The minimum direct gap of crystals with the zinc-blende structure: a screening for a specified value

Among 9 crystals with the zinc-blende structure, a crystal with a minimum direct gap of 2.516 eV, within 0.200 eV, is sought. Candidates are calculated one after another with r2SCAN, using VASP. The underlying structures are those obtained from an earlier relaxation with PBEsol.

Values of mean atomic mass, already available for each candidate, are as follows.

| candidate | mean atomic mass (u) |
|---|---|
| CdSe | 95.7 |
| InP | 72.9 |
| AlAs | 51.0 |
| CdS | 72.2 |
| CdTe | 120.0 |
| BN | 12.4 |
| ZnSe | 72.2 |
| GaP | 50.3 |
| BeSe | 44.0 |

In earlier results for crystals with the zinc-blende structure, the mean atomic masses and minimum direct gaps mostly move in opposite directions: a higher mean atomic mass goes with a smaller minimum direct gap. The search draws on this.

The first calculation concerns CdS. Its minimum direct gap comes out at 1.604 eV.

This is below the target, so a crystal with a lower mean atomic mass is taken next. The choice is GaP, whose mean atomic mass is 50.3 u, and it gives 2.381 eV.

With this result inside the tolerance, the search identifies this crystal as the one sought.